**Searching crystals of space group R3m for a wanted band gap**

Which of 13 crystals of space group R3m has a band gap of 0.6 eV, within 0.1 eV? To find out, we run PBE0 calculations in the unnamed plane-wave code, one candidate per run. Before any of these calculations, the crystal structures had been relaxed with PBE, which is another method.

For every candidate, we already know the mean atomic mass, listed here:

| candidate | mean atomic mass (u) |
|---|---|
| Ga4As3P | 67 |
| MgZn4S5 | 45 |
| SiSn | 73 |
| AlInAs2 | 73 |
| ZnInTlO4 | 64 |
| InAlN2 | 42 |
| ScZnTlO4 | 54 |
| MgAlInO4 | 33 |
| Ga4SbAsP2 | 67 |
| Ga3InSb4 | 101 |
| CrAgSe2 | 79 |
| AlInP2 | 51 |
| Ga5As2P3 | 59 |

Here is what guides the choice: among crystals of space group R3m, a higher mean atomic mass mostly goes with a smaller band gap, going by earlier results.

The first candidate is MgAlInO4, and it gives 4.8 eV. The result exceeds the target, and the search turns to a higher mean atomic mass. The choice is Ga3InSb4, at 101 u, which yields 0.6 eV. Here we have it: this crystal is the one we wanted.